## Target Young's modulus for BeO (wurtzite): search over the strain along [0001] under uniaxial stress

Calculations with PBEsol in Quantum ESPRESSO 7.5 are used to find at which strain along [0001] under uniaxial stress the Young's modulus of BeO (wurtzite) comes to 381.25 GPa, within 0.40 GPa. Calculations can be done at -3.6, -2.4, -1.2 and 0 % only.

We start at 0 %. The result is 374.62 GPa. The first run used a setting at one end of the range. Its result was too low. Only settings on one side remain, so the next run uses -2.4 %. It gives 381.37 GPa.

This value is within the tolerance of the target. The search took two runs in total. By interpolation, a value of exactly 381.25 GPa corresponds to about -2.36 %.